At what biaxial strain in the (100) plane does the volume per atom of SiO2 (Ima2) reach 18.23 Å³, within 0.02 Å³? Calculations with PBEsol in the unnamed code answer this. Only 0, +0.75, +1.5 and +2.25 % are open to calculation.

A first calculation at 0 % gives 18.07 Å³. Current value: too low. Because stretching a crystal usually gives it more volume, we move to +1.5 %. Result: 18.35 Å³. A straight line through the last two results points to +0.86 %. The nearest setting we can use is +0.75 %. It gives 18.22 Å³. That is within the tolerance, so no further run is needed. Total: three runs.